We have been working through 15 nitrogen-doped crystals that contain carbon to find one with a maximum gap near the Fermi level of 0.638 eV, within 0.070 eV, by calculating the maximum gap near the Fermi level of each candidate in turn with PBEsol in VASP. Previous calculations provide the distance to the site's neighbours for all candidates, which are summarised in the table that follows.

```
candidate  crystal structure                                                                defect  mean distance to neighbours (Å)
Si5SnC6                   R3                                             N-doped, cell of 48 atoms                           1.9518
SnC                   P6_3mc                                             N-doped, cell of 32 atoms                           2.1976
CaC2                    C2/c                                             N-doped, cell of 24 atoms                           1.1942
Si7SnC8                   Cm                                             N-doped, cell of 32 atoms                           1.9445
GeSiC2                 P-4m2                                             N-doped, cell of 32 atoms                           1.9317
Be2C            antifluorite                                             N-doped, cell of 24 atoms                           1.9133
Si3SnC4                 Amm2                                             N-doped, cell of 32 atoms                           1.9802
SrSnCO                  P3m1                                             N-doped, cell of 36 atoms                           2.2648
LiHC2O2                  P-1                                             N-doped, cell of 36 atoms                           1.0255
NbInC2                P6_3mc                                             N-doped, cell of 32 atoms                           2.1493
SiC              zinc blende                                             N-doped, cell of 54 atoms                           1.9117
TiSiC2                  P3m1                                             N-doped, cell of 36 atoms                           1.9478
ScAlCO                  R-3m                                             N-doped, cell of 32 atoms                           1.9782
CsY2AsC                 P4mm                                             N-doped, cell of 30 atoms                           2.3860
SiC5                    P3m1  N-doped, +0.75% biaxial strain in the (0001) plane, cell of 54 atoms                           1.7825
```

Among nitrogen-doped crystals that contain carbon, a larger distance to the site's neighbours has generally gone together with a smaller maximum gap near the Fermi level in earlier results, so the search was steered accordingly.

A first calculation, for N-doped LiHC2O2, yielded a maximum gap near the Fermi level of 1.991 eV. Since the value lay above the target, the next candidate was N-doped SiC5, which has a larger distance to the site's neighbours of 1.7825 Å, and its calculation returned 0.678 eV. That matches the target of 0.638 eV, and the search was complete.